Which pressure gives ZnCdSeS (P3m1) a lattice parameter c of 13.1962 Å, within 0.0100 Å? Runs with Stillinger-Weber in LAMMPS settle it. Runs can be done only at 0, 1, 2 and 4 GPa.

Starting point: 0 GPa, giving 13.2552 Å. So far the result is too high, and pressure usually shortens the lattice parameters. The search therefore moves to 1 GPa and obtains 13.1944 Å. That meets the target 13.1962 Å within the tolerance. Search complete after two runs. Between the runs, interpolation gives about 0.97 GPa for a value of exactly 13.1962 Å.